We search for the pressure that sets the density of KI (rock salt) to 3.425 g/cm³ within 0.040 g/cm³. Each run uses PET-OMAD-S in UPET. Calculations are available only at 0, 1, 2, 3 and 4 GPa.

At 0 GPa, the first calculation yields 3.206 g/cm³. The result to date is too low. The next step follows from the fact that pressure raises the density. Setting 1 GPa gives 3.450 g/cm³. It matches 3.425 g/cm³ within the tolerance. The search ends after two runs. Interpolating the runs, we estimate that 0.90 GPa would give exactly 3.425 g/cm³.